**A screen of crystals that contain tin for a desired effective electron mass**

The aim is to identify, among 10 crystals that contain tin, one with an effective electron mass of 0.19 mₑ within 0.01 mₑ, and to this end the candidates are calculated one at a time with LDA in ABINIT. The band gap of each candidate, known from earlier calculations, is listed in the following table.

| candidate | band gap (eV) |
|---|---|
| SnO2 (P6_3mc) | 1.65 |
| MgZnSn2O6 (R3) | 2.21 |
| SnPbO3 (cubic perovskite) | 1.60 |
| SnPbO3 (Amm2) | 1.43 |
| Ba2ZrSnO6 (P4/mmm) | 3.59 |
| Si2GeSnO8 (Cmmm) | 2.89 |
| SnO2 (rutile) | 1.12 |
| SnSiO4 (F-43m) | 3.10 |
| HfSi2SnO8 (Cmmm) | 3.09 |
| Si2SnPbO8 (Cmmm) | 1.17 |

Previous results for crystals that contain tin suggest a common trend: where the band gap is larger, the effective electron mass is mostly larger as well, and the search draws on this.

1. The search opens with SnPbO3 (Amm2), for which the effective electron mass comes to 0.28 mₑ.
2. Since this is too high, a crystal with a smaller band gap is taken next: SnO2 (rutile), with a band gap of 1.12 eV, which gives 0.19 mₑ.

This is accordingly the crystal that the search set out to find.